## Finding the right biaxial strain in the (001) plane for a chosen net spin moment per atom in Co3Ir (Cmmm)

At which biaxial strain in the (001) plane does the net spin moment per atom of Co3Ir (Cmmm) reach 1.264 μB, within 0.010 μB? Calculations with PBEsol in the unnamed code can answer this. Runs were possible at a fixed set of settings only. These were -3, -1.5, 0, +1.5 and +3 %.

We start at 0 %. The result is 1.194 μB.

This falls short of the target. A single run cannot show the trend, so we test -3 %. It gives 1.025 μB.

Fitting a straight line to the last two runs gives about +1.2 %. So the next run is at +1.5 %. It gives 1.264 μB.

That meets the target of 1.264 μB, so the search is over.